### Selecting from films with (001) faces that contain molybdenum by surface energy

The task is to find, among 10 films with (001) faces that contain molybdenum, a crystal whose surface energy is 3.074 J/m², to within 0.100 J/m². Each candidate is calculated in turn with PBE in the unnamed plane-wave code.

The table below lists the mean nearest-neighbour distance of each candidate, taken from earlier calculations.

```
candidate,crystal structure,film,mean nearest-neighbour distance (Å)
TiMo2Si6(001),C222,19.5 Å,2.519
WMo(001),Imma,18.0 Å,2.708
MnMoO4(001),P2/c,9.9 Å,1.840
W2MoSi6(001),C2/m,4.5 Å,2.538
W2Mo5(001),C2/m,5.2 Å,2.562
GaMo4S8(001),F-43m,14.7 Å,2.329
SrMoO4(001),I4_1/a,6.1 Å,1.903
MoPbO4(001),I4_1/a,15.4 Å,1.916
CoMo2S4(001),C2/m,16.1 Å,2.282
In2MoO6(001),P4_2/mnm,4.8 Å,1.978
```

In earlier results for films with (001) faces that contain molybdenum, the mean nearest-neighbour distance and the surface energy have mostly risen together, so that a larger mean nearest-neighbour distance usually means a higher surface energy. We follow this pattern when choosing the next candidate.

The search starts with GaMo4S8(001), which gives 0.369 J/m². Below the target: a larger mean nearest-neighbour distance is needed, and WMo(001), at 2.708 Å, gives 3.023 J/m². Since the result lies within the tolerance of the target, this is the crystal we were searching for.